The mean nearest-neighbour distance of BaTiO3 (cubic perovskite) and the strain along [111] under uniaxial stress needed to hit the target

My goal was a mean nearest-neighbour distance of 2.148 Å for BaTiO3 (cubic perovskite), within 0.001 Å, by adjusting the strain along [111] under uniaxial stress. I did the calculations in VASP at the PBEsol level. I can't choose the setting freely. The runs can be done at -3, -1.5, 0, +1.5 and +3 % and at no other values.

At 0 %, the first result was 2.157 Å. The value so far was too high. Since stretching a crystal usually moves its atoms apart, I knew which side to go to, and the next run at -3 % gave 2.139 Å. The last two runs, joined by a straight line, point to about -1.5 %. I went with -1.5 %, the closest I could do, which gave 2.148 Å. Close enough to the target, so I stopped here.